The question was which of 11 crystals of two elements has an elastic constant C12 of 23.28 GPa, within 5.00 GPa. I calculated the elastic constant C12 one candidate at a time with PBE+D3(BJ) in VASP 6.6.1.

Here is the mean nearest-neighbour distance for each candidate, taken from earlier calculations:

| candidate | mean nearest-neighbour distance (Å) |
|---|---|
| AsI3 (P-31m) | 2.866 |
| MgBr2 (CdI2 type) | 2.670 |
| MgI2 (CdI2 type) | 2.911 |
| BP (zinc blende) | 1.951 |
| VCl2 (CdI2 type) | 2.472 |
| MgCl2 (CdI2 type) | 2.500 |
| GaAs (wurtzite) | 2.457 |
| SnO2 (P4_2/mnm) | 2.078 |
| CsF (CsCl type) | 3.168 |
| MnCl2 (P4_2/nmc) | 2.362 |
| ZnO (zinc blende) | 1.990 |

To choose, I relied on what earlier results show for crystals of two elements: where the mean nearest-neighbour distance is larger, the elastic constant C12 is mostly lower.

The first candidate was SnO2, and its elastic constant C12 came out as 154.37 GPa. Since the result was too high, I moved to a crystal with a larger mean nearest-neighbour distance, CsF (3.168 Å), and got 4.32 GPa. Going by a straight line through the last two results, a mean nearest-neighbour distance of about 3.030 Å should hit the target. That made MgI2, with 2.911 Å, the next choice, and it gave 13.81 GPa. A linear estimate from the last two results gives a mean nearest-neighbour distance of about 2.655 Å. The nearest candidate still left was MgBr2 (2.670 Å), which gave 16.46 GPa. With the result too low, MgCl2 came next because of its smaller mean nearest-neighbour distance (2.500 Å). It gave 18.73 GPa. Since this is within the tolerance, this crystal is the answer, found after five runs.